Goal: the biaxial strain in the (110) plane at which NiSi2 (fluorite) has a minimum optical phonon frequency of 308.95 cm⁻¹, within 2.00 cm⁻¹. Calculations with LDA in SIESTA 5.4.2. The settings are limited to 0, +0.75, +1.5 and +2.25 %.

Beginning at 0 %: 321.12 cm⁻¹. Since the first run already sat at an end of the range and came out too high, the search can only move the other way. +1.5 % gives 295.96 cm⁻¹.

By a linear estimate the target lies at about +0.73 %. Next run at +0.75 %, the nearest setting: 308.18 cm⁻¹. The target of 308.95 cm⁻¹ is met within tolerance, so the search stops here.